Candidates are taken from 11 crystals that contain selenium and calculated one by one with the unnamed plane-wave code at the PBEsol level, until one has a density within 0.1 g/cm³ of 7.9 g/cm³.

The candidates and their known mean atomic mass:

| candidate | structure | mean atomic mass (u) |
|---|---|---|
| RhSe2 | rutile | 87.0 |
| Hg6Te3Se2S | P3m1 | 148.0 |
| GaSe | Pnnm | 74.3 |
| AlCuSe2 | P6_3/mmc | 62.1 |
| TiZnCu2Se2S2 | Aem2 | 57.8 |
| Cd4Sn2Te3Se3 | Cm | 108.9 |
| Cs2PbSe3 | Cmcm | 118.3 |
| In2Se3 | Immm | 93.3 |
| Zn3TeSeS | Imm2 | 72.5 |
| SeO3 | R-3c | 31.7 |
| In4Cu4Te3SeS4 | P1 | 81.5 |

Earlier results for crystals that contain selenium show that those with a higher mean atomic mass mostly have a higher density. This guides the choice of candidates.

First calculated: In4Cu4Te3SeS4, with a density of 5.6 g/cm³. The result falls short of the target. The next choice, Cs2PbSe3, has a higher mean atomic mass of 118.3 u and gives 5.1 g/cm³. The result for Cs2PbSe3 moved away from the target, contrary to the rule of thumb. Mean atomic mass is therefore not the only factor. Since the value is below the target, Hg6Te3Se2S is chosen for its higher mean atomic mass (148.0 u). Result: 7.9 g/cm³. The result matches 7.9 g/cm³, so this crystal is the one sought. The search ends after three runs.